My target is a density of 19.7 g/cm³ for Pt (fcc), with a tolerance of 0.2 g/cm³. I vary the share of Pt replaced by Au and calculate each setting with EAM in LAMMPS. I have set up calculations at 0, 25, 50, 75 and 100 % only. Settings between these values are not possible.

My first calculation was at 100 %. The result is 18.3 g/cm³. First run: extreme setting, value too low. Remaining settings lie on one side. Run at 75 % gives 18.9 g/cm³. On a linear estimate through the last two runs, the target lies at about 42 %. I used 50 %, the nearest available, and obtained 19.1 g/cm³. The last step went the right way but not far enough, so I moved on to 25 %, which gives 20.1 g/cm³. I found no setting that works. The target of 19.7 g/cm³ falls between the results for 25 % and 50 %, and there is no available setting between these two. Both results miss the tolerance. The closest is 25 %, at 20.1 g/cm³. Interpolating linearly, I estimate that the target would be reached at about 35 %.